### Screening crystals that contain zirconium for a prescribed formation energy

Which of 16 crystals that contain zirconium has a formation energy of −3.2767 eV/atom, within 0.1000 eV/atom? Candidates are calculated one at a time with PBE in GPAW 26.7.0. The mean atomic mass of each candidate is already known and is listed below.

| candidate | mean atomic mass (u) |
|---|---|
| ZrHf2O6 (Immm) | 60 |
| ZrSiO4 (I4_1/amd) | 31 |
| ZrHf3Se8 (Pmm2) | 105 |
| ZrWO4F2 (Pmmm) | 47 |
| Sr2ZrRuO6 (I4/m) | 46 |
| ZrSn2PbO6 (P4/mmm) | 63 |
| ZrHf2TiO8 (P-42m) | 52 |
| Zr2SN2 (P-3m1) | 49 |
| ZrHfSn2Se8 (C2/m) | 95 |
| BaZr2PbO6 (Pmm2) | 62 |
| ZrVC (R3m) | 51 |
| Sr2Zr2Sb3Cl3 (Amm2) | 83 |
| Zr3TiO8 (I-42m) | 37 |
| ZrTaSi2 (Pmm2) | 82 |
| ZrHfGe2 (Pmmn) | 104 |
| Zr2N2O (I4/mmm) | 45 |

Earlier results are available for crystals that contain zirconium. They show that the formation energy mostly rises with the mean atomic mass, so a higher mean atomic mass points to a higher formation energy. This guides the selection. Starting with Sr2Zr2Sb3Cl3, the result is −1.1680 eV/atom. The result is above the target. A lower mean atomic mass is chosen next: Zr3TiO8, with 37 u, which gives −3.3150 eV/atom. This value is within the tolerance. The search ends with this crystal, after two runs.